For BaSnO3 (cubic perovskite), I want to know at which pressure the elastic constant C44 equals 112.55 GPa to within 0.90 GPa. I run VASP 6.6.1 with PBEsol at a series of settings to find out. Runs are possible only at 0, 5, 10 and 20 GPa, so the answer has to come from these settings.

My first calculation was at 10 GPa. The result is 104.48 GPa.
This is too low. One run does not tell me which direction to go, so I made a second run at 5 GPa, which gives 99.58 GPa.
On a linear estimate through the last two runs, the target lies at about 18.2 GPa. I used 20 GPa, the nearest available, and obtained 112.95 GPa.
This meets the target within the tolerance, so I concluded the search after three runs.

The following table gathers the runs discussed above, listed in the sequence in which I performed them.

| pressure (GPa) | C44 (GPa) |
|---|---|
| 10 | 104.48 |
| 5 | 99.58 |
| 20 | 112.95 |